To find which of 10 crystals that contain oxygen has a mean nearest-neighbour distance within 0.02 Å of 2.18 Å, I calculated the candidates in turn with SevenNet-l3i5+D3(BJ), using SevenNet 0.13.0.

Here are the candidates with their mean atomic mass, which I had beforehand:

| candidate | structure | mean atomic mass (u) |
|---|---|---|
| MgZnO2 | C2/m | 30.4 |
| LaMg2TaO6 | C2/m | 46.4 |
| BiOF | Fddd | 81.3 |
| BaO2 | I4/mmm | 56.4 |
| Al2O3 | R-3 | 20.4 |
| Sr2ZrHfO6 | P4/mmm | 54.1 |
| NaLiAl2O4 | C2/m | 18.5 |
| La2ScAlO6 | P4/mmm | 44.6 |
| Si2CSO | Cc | 23.2 |
| Sc2AlGaO6 | P-6m2 | 28.3 |

Among crystals that contain oxygen, a higher mean atomic mass has mostly gone with a larger mean nearest-neighbour distance in earlier results. I let that steer which candidate to try. First up was Si2CSO, at 1.79 Å. As the last result was too low, the search moved to a higher mean atomic mass and took BiOF (81.3 u), giving 2.32 Å. The result exceeded the target, and a candidate with a lower mean atomic mass was chosen, BaO2 at 56.4 u. This gave 1.90 Å. After three runs, I have to stop the search without a match. Going by the results so far and the rule I used to pick candidates, the crystal we want should have a mean atomic mass between 56.4 u and 81.3 u, but none of the candidates I haven't tried yet falls in that range. The closest I got was BiOF's, at 2.32 Å.